**Screening crystals of space group I4_1/a that contain oxygen for a given volume per atom**

Which of 10 crystals of space group I4_1/a that contain oxygen has a volume per atom of 10.92 Å³, within 0.20 Å³? To answer this, candidates are calculated one after another using r2SCAN in VASP. The table below lists the known mean atomic mass of each candidate.

| candidate | mean atomic mass (u) |
|---|---|
| YAsO4 | 38.0 |
| CaAu2O4 | 71.1 |
| VInO4 | 38.3 |
| ScNbO4 | 33.6 |
| ZnCu2O4 | 36.6 |
| MgNi2O4 | 29.4 |
| BiVO4 | 54.0 |
| BaWO4 | 64.2 |
| CaWO4 | 48.0 |
| LaNbO4 | 49.3 |

For crystals of space group I4_1/a that contain oxygen, previous results indicate that the volume per atom is mostly larger where the mean atomic mass is higher, and the search makes use of this. The first candidate is YAsO4, whose volume per atom comes out at 11.70 Å³. With the value above the target, a candidate with a lower mean atomic mass is needed, and ScNbO4 (33.6 u) gives 10.97 Å³. The result is within tolerance of the target, which identifies this as the crystal sought.